The aim is to find the biaxial strain in the (001) plane at which PbTiO3 (P4mm) has a mean nearest-neighbour distance of 1.9827 Å (tolerance 0.0010 Å). Calculations were run with PET-MAD-S 1.6 in UPET 0.3.1. The available settings are limited to -2.4, -1.6, -0.8 and 0 %.

The search begins at -2.4 %, which yields 1.9715 Å. The value so far is too low. Since stretching a crystal usually moves its atoms apart, the next run used -0.8 %, which gave 1.9797 Å. From a linear estimate the target should lie at roughly -0.21 %. The run is made at 0 %, the closest available setting, and returns 1.9854 Å. Between the neighbouring settings -0.8 % and 0 % the result passes through 1.9827 Å, but no available setting lands within the tolerance. The best is 0 %, which gave 1.9854 Å. By linear interpolation the target would be reached at about -0.38 %.